The question here is which of 12 crystals that contain hafnium has a formation energy of -2.65 eV/atom, within 0.10 eV/atom. The formation energy is calculated one candidate at a time with r2SCAN in the unnamed code.

The following table lists the candidates together with their known mean atomic mass.

```
candidate   structure  mean atomic mass (u)
Mg2HfTiO6          R3                 37.10
ZrHf2CN2           C2                 81.37
HfMnIrGe        F-43m                124.57
BaSrHfTiO6       Pmm2                 54.73
HfTiGaCuO6         R3                 45.56
Hf3CN2         I4/mmm                 95.92
HfO2             Pnma                 70.16
HfZn3AlGa2       C2/m                 77.29
SrCaHf2O6      P4/mmm                 58.07
LaHfN2           R-3m                 86.35
HfPt3        P6_3/mmc                190.93
Hf3Al2MoN2       P3m1                 89.17
```

Earlier results for crystals that contain hafnium show that those with a higher mean atomic mass mostly have a higher formation energy. This guides the choice of the next candidate. The search begins with ZrHf2CN2. Its calculated formation energy is -1.70 eV/atom. To bring the value down, we go to a lower mean atomic mass. The candidate HfTiGaCuO6, at 45.56 u, gives -2.58 eV/atom. This is the crystal that was looked for, so the search ends here.